**Screening the electron affinity of films with (010) faces**

To find a crystal with an electron affinity of 4.248 eV within 0.070 eV among 13 films with (010) faces, candidates are calculated one after another with PBEsol in GPAW. Earlier calculations give the band gap of each candidate, listed in the table below.

\begin{tabular}{lrrr}
\hline
candidate & crystal structure & film & band gap (eV) \\
\hline
MgCd2HgSe4(010) & Cm & 8.6 Å & 1.407 \\
MnZnCdTe3(010) & Imm2 & 8.8 Å & 0.469 \\
Ga3SbAs2(010) & Cc & 3.6 Å & 1.530 \\
Si2N2O(010) & Cmc2\_1 & 8.3 Å & 3.026 \\
RbK5Cl6(010) & C2/m & 13.4 Å & 4.399 \\
AlGa2SbAs2(010) & Imm2 & 10.3 Å & 0.470 \\
AgBiO2(010) & C2/m & 8.8 Å & 1.165 \\
ZrO2(010) & Pnma & 4.0 Å & 4.737 \\
ZrS2(010) & P2\_1/c & 6.3 Å & 0.838 \\
Ga4As3P(010) & Cm & 8.0 Å & 0.989 \\
AuBiO3(010) & Ama2 & 6.6 Å & 1.093 \\
Na2Ag3Cl5(010) & C2/m & 5.9 Å & 1.966 \\
BeCd4Te3Se2(010) & Cm & 4.3 Å & 2.144 \\
\hline
\end{tabular}

The choice is guided by earlier results for films with (010) faces: in these, a larger band gap mostly comes with a smaller electron affinity.

For Si2N2O(010), the first candidate, the result is 3.554 eV. This is too low, so a crystal with a smaller band gap is next: Na2Ag3Cl5(010), with 1.966 eV. It gives 3.401 eV. The result for Na2Ag3Cl5(010) moved away from the target, against the rule of thumb, so the band gap is not all that matters. The search continues. The next candidate, AlGa2SbAs2(010), has a smaller band gap of 0.470 eV, chosen because the last result was too low. Its result is 4.310 eV. This crystal meets the target of 4.248 eV, so the search ends after three runs.